Searching crystals that contain strontium for a given bulk modulus

Which of these 13 crystals that contain strontium has a bulk modulus of 38.5 GPa, within 5.0 GPa? We find out by calculating bulk modulus for one candidate after another with SevenNet-l3i5 in SevenNet. The table below collects the volume per atom of the candidates, as found in earlier calculations.

| candidate | structure | volume per atom (Å³) |
|---|---|---|
| Sr2MnSnO6 | P-3m1 | 14.70 |
| SrCaSn2Se6 | Fm-3m | 29.41 |
| SrZnPt | Ima2 | 22.63 |
| SrZr2PbO6 | Pmm2 | 15.08 |
| Sr4MgZnN4 | Cmmm | 19.97 |
| SrHf2PbO6 | P4/mmm | 14.28 |
| Sr2ZrPbO6 | P4/mmm | 15.24 |
| SrCa2P2 | P-3m1 | 28.78 |
| SrCaMg4Bi4 | P2/m | 31.87 |
| Sr2CdReO6 | Fm-3m | 14.39 |
| SrTi2PbO6 | Pmm2 | 13.98 |
| SrTi2PbO6 | Fm-3m | 12.38 |
| BaSrTiSnO6 | P4/mmm | 13.48 |

Earlier results for crystals that contain strontium show that those with a larger volume per atom mostly have a lower bulk modulus. We can use that to guide the choice.

Our first calculation is for SrTi2PbO6 (Pmm2), and it gives 52.7 GPa. Too high. Next is Sr2ZrPbO6, whose volume per atom is larger at 15.24 Å³, and it gives 132.1 GPa. So Sr2ZrPbO6 took us further from the target, even though volume per atom said otherwise. Volume per atom is only a rough guide, and the search continues. Since the result is above the target, we pick SrCa2P2 with its larger volume per atom of 28.78 Å³. That gives 38.9 GPa. This crystal fits, and the search ends after three runs.